## Dependence of the mean nearest-neighbour distance of Ga4Bi2SbP (I-42m) on strain along [001] under uniaxial stress

Target: a mean nearest-neighbour distance of 2.543 Å ± 0.001 Å for Ga4Bi2SbP (I-42m). Setting varied: strain along [001] under uniaxial stress. Method: PET-MAD-S 1.6 in UPET. Runs are available only at 0, +1.5, +3 and +4.5 %.

At +3 %, the starting point, the result is 2.538 Å. Because stretching a crystal usually moves its atoms apart, a value that is too low calls for a move toward +4.5 %. That run gives 2.543 Å. The value falls inside the tolerance, and the search ends here.